# Screening crystals that contain aluminium for a target Debye temperature

Which of 9 crystals that contain aluminium has a Debye temperature of 335 K, give or take 7 K? To answer this, we calculate the Debye temperature of one candidate after another, using SevenNet-0 in SevenNet.

Earlier calculations already give the mean nearest-neighbour distance for each candidate, as listed in the following table.

| candidate | mean nearest-neighbour distance (Å) |
|---|---|
| AlInCdO4 (R3m) | 2.02 |
| AlGaIn3P5 (C222_1) | 2.48 |
| Al5NiCu4 (C2/m) | 2.44 |
| La2AlRuO6 (R-3) | 2.04 |
| TiNbAlC (P-6m2) | 2.34 |
| Hf2AlCu (P3m1) | 2.71 |
| Zr2NbMn8Al (P3m1) | 2.51 |
| Al3CoRh2 (P-3m1) | 2.54 |
| Sc3AlN4 (P4/mmm) | 2.13 |

The choice of candidates is guided by earlier results for crystals that contain aluminium, in which a larger mean nearest-neighbour distance mostly comes with a lower Debye temperature.

The first candidate is AlInCdO4, and the calculation gives 350 K. Because the value is above the target, we look for a larger mean nearest-neighbour distance and take La2AlRuO6 (2.04 Å). Its result is 358 K. The rule of thumb fails for La2AlRuO6, whose result lies further from the target than before. The mean nearest-neighbour distance alone does not settle the matter, and we carry on. Since we are above the target, the next candidate should have a larger mean nearest-neighbour distance. We choose Sc3AlN4, whose mean nearest-neighbour distance is 2.13 Å, and get 813 K. The result for Sc3AlN4 moved away from the target, against the rule of thumb, so the mean nearest-neighbour distance is not all that counts. We continue the search. Since we are above the target, the next candidate should have a larger mean nearest-neighbour distance. We choose Al3CoRh2, whose mean nearest-neighbour distance is 2.54 Å, and get 332 K. With this result the search is over, because this crystal is the one being sought.